Question: at which strain along [0001] under uniaxial stress does the band gap of SiGeO4 (P6_3) reach 4.217 eV, within 0.020 eV? Answered by calculations with PBEsol in VASP. The calculations can be done at -1.5, 0, +1.5 and +3 % and at no other settings.

The first calculation, at 0 %, yields 4.324 eV. The value is above the target, and the direction is not yet known. Second run at +1.5 % gives 4.259 eV. A linear estimate gives about +2.5 %. Run at +3 %, nearest possible: 4.153 eV. Search ended without a match. The results for +1.5 % and +3 %, which are neighbouring settings, lie on either side of 4.217 eV, both outside tolerance. +1.5 % is closest at 4.259 eV. Interpolated setting for the target: about +2.1 %.